## Search over pressure for the target Fermi velocity of CoSe (NiAs type)

This memo records a search for the pressure at which CoSe (NiAs type) has a Fermi velocity of 3.28 ×10⁵ m/s, within 0.01 ×10⁵ m/s, using PBEsol in GPAW. Only the settings 0, 2, 4 and 8 GPa can be run.

A first calculation at 0 GPa returns 3.22 ×10⁵ m/s.

The first run used an end setting of the range and the result was too low. Only settings on one side remain. The next run uses 4 GPa, which gives 3.29 ×10⁵ m/s.

This satisfies the tolerance, so no further runs are needed. Total: two runs.

Interpolation between the runs puts exactly 3.28 ×10⁵ m/s at about 3.43 GPa.